Target minimum direct gap for W3MoTe2Se6 (Pm), varying the biaxial strain in the (001) plane

Goal: find the biaxial strain in the (001) plane at which the minimum direct gap of W3MoTe2Se6 (Pm) reaches 0.89 eV, within 0.01 eV. Calculations with PBE+D3(BJ) in GPAW answer this. We can run at -2.4, -1.6, -0.8 and 0 %, nothing in between.

At 0 % the result is 0.93 eV. Result too high at the extreme setting used first. Only one side is left to try, starting with -1.6 %: 0.86 eV. By a straight line through the last two points, the target lies at about -0.91 %. The run at -0.8 %, the closest setting available, gives 0.89 eV. This is within the tolerance, so the search ends.